For HgSe (wurtzite), the minimum direct gap is to be brought to 1.075 eV, within 0.040 eV, by choosing the thickness of a film with (11-20) faces. Calculations with PBEsol in VASP at different settings settle the question. Calculations are available only at 4.3, 6.5, 8.7 and 10.9 Å, so the answer has to be chosen from among these settings.

The first run, at 10.9 Å, gives 0.524 eV. We started at one end of the available settings, and the value there is too low. Only the settings on the opposite side can help, so the next run uses 8.7 Å and yields 0.751 eV. The value moved the right way but not far enough. A run further on, at 4.3 Å, gives 1.411 eV. The target now lies between the results at 4.3 Å and 8.7 Å, so the next run is at 6.5 Å, between the two. It gives 1.064 eV. This is within the tolerance, so the search ends here after four runs.